Here we look for the biaxial strain in the (0001) plane at which the mean nearest-neighbour distance of AlIn2N3 (P3m1) equals 2.0348 Å, within 0.0020 Å, based on PBE calculations in VASP 6.6.1. Runs are available only at the following settings: -2, -1, 0, +1 and +2 %.

The search starts at +2 %, which gives 2.0501 Å. Going to +1 % is the natural next step, because the value is too high and stretching a crystal usually moves its atoms apart. The run at +1 % gives 2.0423 Å. Drawing a straight line through the last two results puts the target near 0.0 %. The closest setting on offer is 0 %, and it gives 2.0346 Å. This result is close enough to the target of 2.0348 Å, and the search stops after three runs.